Finding a crystal with a chosen effective hole mass among crystals of space group Cm

The task is to find, among 14 crystals of space group Cm, one whose effective hole mass is 0.37 mₑ to within 0.03 mₑ. Each candidate is calculated in turn with rev-vdW-DF2 in CP2K. Before these calculations, the structures had been relaxed with PBEsol, which is not the method used for the values here.

For each candidate, the band gap is known from previous calculations. We list these values first.

| candidate | band gap (eV) |
|---|---|
| Ge4SnTe5 | 0.30 |
| AlGa9In2N12 | 1.49 |
| Al3Ga2InP6 | 1.55 |
| AlGaO3 | 3.10 |
| Al3GaSbAs2P | 0.84 |
| Al3GaIn2P6 | 1.47 |
| KLi3Tl2I3Br3 | 2.54 |
| K2Li3TlI3Br3 | 3.34 |
| Sn4P4I3Br | 0.35 |
| Al2Ga2SbAs2P | 0.50 |
| Al2Ga9InN12 | 1.95 |
| AlGa3SbAs2P | 0.35 |
| Si5Ge6Sn | 0.33 |
| Al5GaAs4P2 | 1.53 |

Among crystals of space group Cm, a larger band gap has mostly gone with a larger effective hole mass in earlier results. This tells us where to look first. We begin with KLi3Tl2I3Br3, which gives 0.87 mₑ. The result is above the target, so the next candidate should have a smaller band gap. We take Al3Ga2InP6, whose band gap is 1.55 eV, and get 0.27 mₑ. We fell short, so next comes Al2Ga9InN12, whose band gap of 1.95 eV is larger. Its result is 0.44 mₑ. After three runs, the search ends without a match. The results so far, together with the rule that guided the search, place the wanted crystal at a band gap between 1.55 eV and 1.95 eV, but none of the untried candidates falls in that range. The closest result was that of Al2Ga9InN12, at 0.44 mₑ.